**Search over the biaxial strain in its plane for a desired minimum direct gap of Pb2SeS (single layer)**

The question here is at which biaxial strain in its plane the minimum direct gap of Pb2SeS (single layer) reaches 1.36 eV, within 0.01 eV. We answer it with PBEsol calculations in GPAW. We were able to run the calculations at 0, +0.5, +1 and +2 %, and at no other settings.

The initial setting is +0.5 %, and it gives 1.27 eV. Because the value lies below the target and the direction is not yet known, we add a run at +2 %. It yields 1.36 eV. The search is therefore complete after two runs.